The question is which of 11 crystals of space group P-6m2 that contain sulfur has a density of 5.348 g/cm³, within 0.200 g/cm³. The density was calculated for one candidate at a time, with r2SCAN in VASP 6.6.1.

The mean atomic mass of each candidate is already known and is listed below.

\begin{tabular}{lr}
\hline
candidate & mean atomic mass (u) \\
\hline
BeAl2P2S & 26 \\
Y4Sb2S3 & 77 \\
BeGa2P2S & 40 \\
Lu2BeP2S & 75 \\
Hf2SO & 101 \\
Y4SbAsS3 & 72 \\
BeIn2P2S & 55 \\
Zr4SeC2S & 62 \\
Ba2Ag2CS & 89 \\
TaSbS2 & 92 \\
V2SiP2S2 & 37 \\
\hline
\end{tabular}

Among crystals of space group P-6m2 that contain sulfur, a higher mean atomic mass has generally gone together with a higher density in earlier results. The selection here is guided accordingly. The calculation for V2SiP2S2, the first candidate, gives 3.717 g/cm³. Since the result is below the target, I chose a crystal with a higher mean atomic mass, namely BeIn2P2S (55 u), which gave 4.046 g/cm³. The value is too low. Moving to a higher mean atomic mass, the next candidate was Y4SbAsS3, with 72 u, and it gave 4.551 g/cm³. A linear estimate from the last two results points to a mean atomic mass near 99 u. The closest remaining candidate is Hf2SO, at 101 u, which gives 11.732 g/cm³. Draw a straight line through the last two points. It reaches the target at a mean atomic mass of roughly 75 u. Lu2BeP2S, at 75 u, is the closest match left. It gives 5.313 g/cm³. The result agrees with 5.348 g/cm³, which identifies this crystal as the one sought.